Task: find the pressure at which the minimum direct gap of HfPbSO2 (Pmm2) reaches 1.34 eV, within 0.01 eV. Calculations use PBE in CP2K 2026.2. Results can be obtained only for 0, 4, 8 and 12 GPa.

Run 1 at 0 GPa gives 1.48 eV. The first run used a setting at the end of the range. Its result was too high. Only settings on one side remain. The next run uses 4 GPa. It gives 1.41 eV. By a straight line through the last two results, the target lies at about 8.0 GPa. Closest setting: 8 GPa. It gives 1.34 eV. This is within the tolerance. The search ends after three runs.